What biaxial strain in its plane gives Sn4Te4Se3S (single layer) the mean nearest-neighbour distance we want?

We want the biaxial strain in its plane at which Sn4Te4Se3S (single layer) has a mean nearest-neighbour distance of 2.7653 Å, to within 0.0020 Å, and we find it with PET-MAD-S 1.6 calculations in UPET. The choice is limited to the settings that can actually be calculated, namely -1, 0, +1 and +2 %.

The first run, at 0 %, gives 2.7749 Å.

With the current value too high, we can use a simple physical fact. Stretching a crystal usually moves its atoms apart. Following this, the search moves to −1 % and obtains 2.7647 Å.

That is close enough, and the search ends.

If we interpolate between the runs, exactly 2.7653 Å falls at about −0.94 %.